This section searches 11 films that contain scandium for one with a density of states near the Fermi level of 1.022 states/eV per atom. A deviation of 0.030 states/eV per atom is allowed. Each candidate is calculated separately with PBE in SIESTA 5.4.2. Earlier calculations give the mean nearest-neighbour distance for every candidate. We collect them in the following table.

| candidate | crystal structure | film | mean nearest-neighbour distance (Å) |
|---|---|---|---|
| MgScZnPt(110) | – | 9 Å, Mg at the surface | 2.7416 |
| Mg3Sc(111) | Cu3Au type | 7.8 Å | 3.1420 |
| LuScZnPt(110) | – | 9 Å, Lu at the surface | 2.7912 |
| Sc2ZnPt(110) | – | 9 Å, Sc at the surface | 2.7564 |
| Sc2Se2O(0001) | – | 7 Å, Se at the surface | 2.4251 |
| LaScAu2(110) | – | 10 Å, Sc at the surface | 2.9330 |
| LuScBiSb(11-20) | – | 9 Å, Bi at the surface | 2.9374 |
| Sc2Al(11-20) | P6_3/mmc | 4.9 Å | 2.9405 |
| Sc2Te2Se(11-20) | P-6m2 | 6.5 Å | 2.7280 |
| ScTaZnPt(110) | – | 9 Å, Ta at the surface | 2.6732 |
| Sc2S2O(0001) | – | 7 Å, S at the surface | 2.3319 |

Among films that contain scandium, a larger mean nearest-neighbour distance mostly goes with a higher density of states near the Fermi level. This is known from earlier results. It helps us choose the next candidate.

1. For the first run, I chose Sc2Se2O(0001). Its calculated density of states near the Fermi level is 0.696 states/eV per atom.
2. The result falls short of the target. The next crystal needs a larger mean nearest-neighbour distance. ScTaZnPt(110) fits this with 2.6732 Å. Its result is 0.942 states/eV per atom.
3. From the last two results, a straight line points to a mean nearest-neighbour distance near 2.7539 Å. Among those left, Sc2ZnPt(110) has the closest value, 2.7564 Å. The calculation gives 0.746 states/eV per atom.
4. The result for Sc2ZnPt(110) is further from the target than before. The rule of thumb predicted the opposite. So the mean nearest-neighbour distance does not explain everything. The search continues from here. Since the value is too low, the search moves to a larger mean nearest-neighbour distance. The next candidate is LuScBiSb(11-20), with 2.9374 Å. It gives 0.307 states/eV per atom.
5. The result for LuScBiSb(11-20) moved away from the target, against the rule of thumb. So the mean nearest-neighbour distance is not all that counts. The search continues. Since the value is too low, the search moves to a larger mean nearest-neighbour distance. The next candidate is Mg3Sc(111), with 3.1420 Å. It gives 1.028 states/eV per atom.

The result lies within the tolerance. This crystal is the answer, found after five runs.